This entry tracks a search for the biaxial strain in the (001) plane that brings the density of Zn3TeS2 (I-4m2) to 4.684 g/cm³, within 0.008 g/cm³, using SevenNet-0 calculations in SevenNet. Bear in mind that we can only look at -4.5, -3, -1.5 and 0 %, since those are the settings for which runs can be done here.

The search begins at 0 %, which gives 4.638 g/cm³. The value so far is too low. Since stretching a crystal usually lowers its density, the next setting to try is −1.5 %, which gives 4.689 g/cm³. The run at −1.5 % gives 4.689 g/cm³, which lies within tolerance of the target, so the search stops after two runs. By interpolation between the runs, the value would equal 4.684 g/cm³ at roughly −1.35 %.